Which of the crystals of space group I4mm has the wanted transverse speed of sound

The goal is a transverse speed of sound of 4.97 km/s, with a tolerance of 0.10 km/s, among 11 crystals of space group I4mm. We work through them one by one with PBEsol calculations in the unnamed code.

For each candidate the mean atomic mass is already available, as listed below.

\begin{tabular}{lr}
\hline
candidate & mean atomic mass (u) \\
\hline
TiTaWC3 & 74.8 \\
Ta4Cr3RuN4 & 86.4 \\
TiTaNbC3 & 59.6 \\
HfTaNbN3 & 82.4 \\
NbVMo & 79.9 \\
TaNbMoC3 & 67.6 \\
HfTi2CN2 & 52.4 \\
AlCoCu & 49.8 \\
Zr4Ti4CuAg3 & 78.6 \\
BaAl2AuGe & 92.2 \\
Cs4Ca4SbAs2P & 82.9 \\
\hline
\end{tabular}

The choice is guided by earlier results for crystals of space group I4mm, in which a higher mean atomic mass mostly came with a lower transverse speed of sound.

Let's begin with TaNbMoC3. Its transverse speed of sound is 4.46 km/s. The value is below the target, so we move to TiTaNbC3, with its lower mean atomic mass of 59.6 u. It gives 4.91 km/s. That is within the tolerance, so this crystal is the one we were looking for, found after two runs.